Among 14 crystals of space group I-42d that contain arsenic, one with a lattice parameter c of 12.158 Å is sought, within 0.050 Å. The lattice parameter c comes from PET-OMat-S runs in UPET 0.3.1, one candidate after the other. Known mean atomic mass of the candidates:

| candidate | mean atomic mass (u) |
|---|---|
| Ga2AsP | 61.34 |
| AlInAs2 | 72.91 |
| In2AsN | 79.64 |
| BeGeAs2 | 57.87 |
| ZnGeAs2 | 71.96 |
| In2AsP | 83.88 |
| BeSiAs2 | 46.74 |
| In2SbAs | 106.58 |
| CdSnAs2 | 95.24 |
| ZnSiAs2 | 60.83 |
| ZnSnAs2 | 83.48 |
| CdGeAs2 | 83.72 |
| GaAlAs2 | 61.64 |
| MgHfAs2 | 88.16 |

In earlier results for crystals of space group I-42d that contain arsenic, mean atomic mass and lattice parameter c mostly rise together. A candidate with a higher mean atomic mass is therefore expected to have a larger lattice parameter c.

The search starts with BeSiAs2, which gives 10.750 Å.

Since the value is too low, In2AsP is tried next for its higher mean atomic mass of 83.88 u. It gives 12.136 Å.

This is the crystal that was looked for, so the search ends.